## What share of Mg replaced by Al gives Mg (hcp) the mean nearest-neighbour distance we want?

The question here is which share of Mg replaced by Al brings the mean nearest-neighbour distance of Mg (hcp) to 2.868 Å, within 0.010 Å. We answer it with CHGNet 0.3.0 calculations in the chgnet package. Only 0, 25, 50, 75 and 100 % are available as settings for the runs.

The first run, at 100 %, gives 2.827 Å. The opening run sat at one end of the range of settings, and its value was too low. With only one direction left to explore, we move to 50 %, which produces 2.948 Å. The linear estimate from the last two runs is about 83 %. The nearest setting to that is 75 %, and the run there gives 2.862 Å. That is within the tolerance, so the search ends here after three runs.

The following table gathers the runs from start to finish, in the order they were made.

```
share replaced (%),mean nearest-neighbour distance (Å)
100,2.827
50,2.948
75,2.862
```